For ZrSiS (P4/nmm), we search for the biaxial strain in the (001) plane that brings the mean nearest-neighbour distance to 2.549 Å, accepting any result within 0.002 Å. All runs use LDA in GPAW. Runs are available at -1, -0.5, 0, +0.5 and +1 % and at no other settings.

Starting at 0 %, we get a result of 2.567 Å.
The value obtained so far is too high. Since stretching a crystal usually moves its atoms apart, the next run uses −1 %, which gives 2.548 Å.
The result is close enough to the target of 2.549 Å, and no further runs are needed.
An interpolation between the runs suggests that the value would be exactly 2.549 Å at about −0.947 %.